Among 8 crystals that contain antimony, one with a maximum zone-centre phonon frequency without LO shift of 669.49 cm⁻¹ within 4.00 cm⁻¹ is sought. Candidates are calculated one after another using PET-MAD-S 1.6 in UPET.

From earlier calculations, the candidates have the following values of bulk modulus.

```
candidate     structure  bulk modulus (GPa)
Al2GaInSb4         P3m1               48.44
Al2In3Sb3As2       Imm2               51.90
Al2InSbAs4           Pm               49.58
Al2Ga4SbP5           Pm               71.85
AlB3Sb2P2          Amm2              104.60
Ga5Sb3P2            R3m               57.55
Al3InSbP3          Pmm2               67.17
Ga4SbAsP2            Cm               64.90
```

The choice of candidates rests on a trend seen in earlier results for crystals that contain antimony, where a higher bulk modulus mostly comes with a higher maximum zone-centre phonon frequency without LO shift.

For the first candidate, Ga4SbAsP2, the calculation gives 346.00 cm⁻¹. This is too low, so a crystal with a higher bulk modulus is taken next: AlB3Sb2P2, whose bulk modulus is 104.60 GPa. It gives 668.51 cm⁻¹. This crystal is therefore the one sought, and the search ends.